## Reaching a chosen band gap in BiIO (single layer) by adjusting biaxial strain in its plane

Calculations with LDA in GPAW are used to determine the biaxial strain in its plane at which the band gap of BiIO (single layer) comes to 1.15 eV, within a tolerance of 0.01 eV. Before these calculations, the crystal structures had been relaxed with a different method, namely r2SCAN. In answering it, we can draw only on calculations at 0, +0.75, +1.5 and +2.25 %, the settings at which runs are possible.

The first run, at 0 %, gives 1.33 eV. An extreme setting was used for the first run, and the value it produced is too high. This leaves settings on one side only, and the natural next step is +1.5 %. That run gives 1.20 eV. If the last two results are joined by a straight line, the target falls at about +2.08 %. The closest setting on offer is +2.25 %, which gives 1.15 eV. This meets the target of 1.15 eV within the tolerance, and so the search is finished.